Among 10 crystals of three elements, which one has a density of 5.46 g/cm³, within 0.20 g/cm³? MACE-MPA-0 calculations in MACE 0.3.16 are run for one candidate at a time. Known mean atomic mass for each candidate:

| candidate | mean atomic mass (u) |
|---|---|
| Li2TiAl (Heusler) | 22.2 |
| TaMo2N3 (R32) | 69.1 |
| Al5InAs6 (Cm) | 58.3 |
| ScAgO2 (R-3m) | 46.2 |
| InCo2Sb (P2_1) | 88.6 |
| YVO4 (I4_1/amd) | 34.0 |
| Al2Ga2Ni7 (P-6m2) | 54.9 |
| YGa3Pt (I-4m2) | 98.6 |
| Fe3MoGe4 (R3) | 69.3 |
| CaRu2O6 (P-31m) | 37.6 |

Earlier results for crystals of three elements show that a higher mean atomic mass mostly goes with a higher density. This guides the choice.

Fe3MoGe4 is calculated first. It gives 8.48 g/cm³. Too high, so the search moves to a lower mean atomic mass. ScAgO2 has 46.2 u and gives 5.36 g/cm³. Result: ScAgO2, with 5.36 g/cm³. This meets the target.